# Dependence of the density of TiSnPb2O6 (I4/m) on biaxial strain in the (110) plane

This section determines the biaxial strain in the (110) plane at which the density of TiSnPb2O6 (I4/m) equals 9.101 g/cm³ to within 0.008 g/cm³, using LDA calculations in VASP 6.6.1. The set of settings at which runs are possible is limited to -0.5, 0, +0.5 and +1 %.

The search begins at 0 %, where the value is 9.048 g/cm³. The current value is too low. It is known that stretching a crystal usually lowers its density. The search therefore moves to -0.5 %, which yields 9.101 g/cm³. The target, 9.101 g/cm³, is thus reached within the tolerance after two runs.